### Screening crystals that contain chlorine for a target density

Calculations with PET-MAD-S 1.6 in UPET are run on one candidate at a time to find which of 11 crystals that contain chlorine has a density of 4.098 g/cm³, within 0.090 g/cm³.

The mean atomic mass of each candidate is already known and is listed below.

```
candidate                   mean atomic mass (u)
Cs2PtCl6 (Fm-3m)                           74.84
Rb4HCl3 (P4/mmm)                           56.15
Cs2AgSbCl6 (Fm-3m)                         70.81
CsCl (rock salt)                           84.18
Rb2InAgCl6 (Fm-3m)                         60.63
Ag4BrCl3 (P-43m)                           77.22
CsCaCl3 (cubic perovskite)                 55.87
BaMgCl2F2 (Cm)                             45.09
Mg2PCl (P-6m2)                             28.76
KBr2Cl (P4/mmm)                            58.59
KPb2PCl2 (P-6m2)                           92.56
```

Among crystals that contain chlorine, a higher mean atomic mass has mostly gone with a higher density in earlier results. The choice follows this.

Candidate one is KBr2Cl: 2.452 g/cm³. Below target. Next is KPb2PCl2, whose mean atomic mass is higher, at 92.56 u. It returns 5.309 g/cm³. By a linear estimate, the target corresponds to a mean atomic mass of about 78.16 u. Of the remaining candidates, Ag4BrCl3 is closest at 77.22 u. Its result is 4.614 g/cm³. A linear estimate from the last two results places the target near a mean atomic mass of 65.83 u. The closest remaining candidate is Cs2AgSbCl6, at 70.81 u, which gives 3.825 g/cm³. A straight line through the last two results puts the target at a mean atomic mass of about 73.03 u. Of those left, Cs2PtCl6 comes nearest (74.84 u) and gives 4.051 g/cm³. The result is close enough to the target, and the search among crystals stops here.